For a set of 12 films with (010) faces, the task is to find one with a work function of 4.93 eV, within 0.04 eV. Candidates are calculated one by one with PBEsol in VASP.

The table below lists the mean nearest-neighbour distance of every candidate, taken from earlier calculations.

```
candidate         crystal structure                    film  mean nearest-neighbour distance (Å)
GaIn2(010)                     Fmmm                   4.8 Å                                3.007
OsSe2(010)                     Pnnm                   8.9 Å                                2.398
Ta2Nb2CN3(010)                 C2/m                   6.0 Å                                2.066
Al2WMoSi2(010)                    –  8 Å, Al at the surface                                2.587
CoNiB2(010)                    Amm2                   8.6 Å                                1.914
Sn2Sb2Te4Se(010)                 Cm                   9.1 Å                                2.861
Ni3Pd(010)                   P2_1/m                   5.4 Å                                2.419
NiCu5(010)                     C2/m                   3.8 Å                                2.424
Ta3CN2(010)                    Amm2                  13.5 Å                                2.052
Na3S2O4(010)                      –   8 Å, S at the surface                                1.759
Ir3RuO8(010)                   Cmmm                   9.5 Å                                1.943
Al6Ni5Cu(010)                  Cmmm                  18.3 Å                                2.460
```

For films with (010) faces, earlier results show that a larger mean nearest-neighbour distance mostly goes with a smaller work function, and the choice of candidates followed this trend.

Al6Ni5Cu(010) is calculated first, with a result of 4.78 eV. The result is below the target, so we choose a crystal with a smaller mean nearest-neighbour distance, namely Ni3Pd(010) (2.419 Å). It gives 4.97 eV. This crystal meets the target within the tolerance, which ended the search after two runs.